Question: at which biaxial strain in the (001) plane does the volume per atom of LiH (rock salt) reach 7.527 Å³, within 0.030 Å³? We answer it with calculations using PET-OMAD-S in UPET 0.3.1. The available settings are -2, -1, 0, +1 and +2 %. There are no runs at any other setting.

The first run is at 0 % and gives 7.802 Å³. Current value: too high. The physics says that stretching a crystal usually gives it more volume, so the next setting is -2 %, and it yields 7.513 Å³. That meets the target of 7.527 Å³ within the tolerance, which ends the search.